We searched 10 crystals that contain beryllium for a formation energy of -0.9738 eV/atom within 0.0400 eV/atom, calculating one candidate at a time with PET-MAD-S 1.6 in UPET. Each candidate with its known mean atomic mass:

| candidate | structure | mean atomic mass (u) |
|---|---|---|
| MgBe2N2 | P-3m1 | 14.1 |
| Zn3Be2SeS4 | I-4m2 | 42.1 |
| BeGeAs2 | P3m1 | 57.9 |
| Be2CdHgS4 | P3m1 | 57.4 |
| BeReN2 | P6_3/mmc | 55.8 |
| BeCu2 | cubic Laves | 45.4 |
| Be2SiSnSb2As2 | P1 | 69.8 |
| BeAg2GeS4 | I-4 | 53.2 |
| Be2GaCuS4 | I-42m | 34.9 |
| Zn2BeSeS2 | Imm2 | 47.1 |

Following earlier results for crystals that contain beryllium, in which a higher mean atomic mass mostly came with a higher formation energy, the choice is made accordingly.

1. Starting with Be2SiSnSb2As2, the formation energy comes out as -0.1032 eV/atom.
2. Above the target, hence BeCu2 next, whose mean atomic mass of 45.4 u is lower. Result: 0.3548 eV/atom.
3. BeCu2 took the value further from the target despite its mean atomic mass, so the rule of thumb has limits here. We continue. Since the value is too high, we pick MgBe2N2 with its lower mean atomic mass (14.1 u) and obtain -1.2297 eV/atom.
4. Since the value is too low, we pick Be2GaCuS4 with its higher mean atomic mass (34.9 u) and obtain -0.9816 eV/atom.

That is within tolerance. This crystal is the one looked for, and the search ends.